### Screening crystals that contain magnesium for a target band gap

This memo tracks a search over 11 crystals that contain magnesium. Target band gap: 2.485 eV, within 0.200 eV. Runs use LDA in GPAW, one crystal at a time. Structures were not relaxed in these runs. They had been relaxed earlier with PBEsol.

The table lists the known mean atomic mass of each candidate.

| candidate | structure | mean atomic mass (u) |
|---|---|---|
| MgBe2H6 | C222 | 5.38 |
| MgZnHg2Te4 | Pmm2 | 125.16 |
| MgZnSe2 | R3m | 61.91 |
| MgPbTeSe | R3m | 109.52 |
| MgZn2O3 | P31m | 33.84 |
| MgZnHg2Se4 | Pmm2 | 100.84 |
| MgHgS2 | P6_3mc | 72.25 |
| Mg2Sn | P6_3/mmc | 55.77 |
| Mg3FeF8 | Cmmm | 23.40 |
| Mg6SeS5 | P3m1 | 32.09 |
| MgBe2N2 | P-3m1 | 14.07 |

In earlier results for crystals that contain magnesium, mean atomic mass and band gap mostly move in opposite directions. A higher mean atomic mass points to a smaller band gap. The next candidate is picked on that basis.

Run 1 is MgBe2N2. The band gap comes out at 4.131 eV. Above target. Next candidate: Mg2Sn, whose mean atomic mass is higher at 55.77 u. Result: 0.000 eV. The last two results, on a straight line, point to a mean atomic mass of about 30.69 u. Mg6SeS5 (32.09 u) is nearest and gives 2.545 eV. This is the crystal that was looked for. The search ends after three runs.